For Ga2In2Te3Se (Fmm2), runs with PBE in VASP were used to locate the pressure that gives a lattice parameter c of 11.799 Å ± 0.050 Å. The search is restricted to the computed settings, namely 0, 1.5, 3, 4.5 and 6 GPa.

A first calculation at 0 GPa gives 12.080 Å. As pressure usually shortens the lattice parameters, and the value obtained so far was too high, the search continued with 3 GPa. The result was 11.558 Å. From the last two points, a linear estimate puts the target at roughly 1.6 GPa. The nearest setting is 1.5 GPa, where the result is 11.770 Å. As the result falls within the tolerance, the search is complete.